Which of 8 crystals that contain hafnium has a maximum zone-centre phonon frequency without LO shift of 606 cm⁻¹, within 20 cm⁻¹? Candidates were calculated one at a time using PET-OMat-S in UPET 0.3.1.

The table below records the bulk modulus of each candidate, as obtained in earlier calculations.

\begin{tabular}{lr}
\hline
candidate & bulk modulus (GPa) \\
\hline
Cs2BaHfS4 (P-3m1) & 24 \\
HfNb4C2N3 (R3m) & 269 \\
SrHfSb2 (R-3m) & 52 \\
ZrHfAl2Pd2 (P-62m) & 131 \\
Hf7V (P-6m2) & 106 \\
HfTiSbP (P6\_3mc) & 115 \\
HfTi7Si8 (Cm) & 145 \\
Hf3Ta5N8 (Pmm2) & 318 \\
\hline
\end{tabular}

Among crystals that contain hafnium, earlier data showed bulk modulus and maximum zone-centre phonon frequency without LO shift mostly rising together: a higher bulk modulus usually meant a higher maximum zone-centre phonon frequency without LO shift. Candidates were picked accordingly.

The search started with Hf3Ta5N8, which gave 655 cm⁻¹. Since the value exceeded the target, HfNb4C2N3 was chosen for its lower bulk modulus of 269 GPa. The result was 652 cm⁻¹. To bring the value down, a lower bulk modulus was needed. HfTi7Si8, at 145 GPa, was calculated and returned 456 cm⁻¹. The search was closed after three runs with no crystal found. The guiding rule and the results placed the required bulk modulus between 145 GPa and 269 GPa. No remaining candidate had a bulk modulus in that interval. The nearest value recorded was 652 cm⁻¹, for HfNb4C2N3.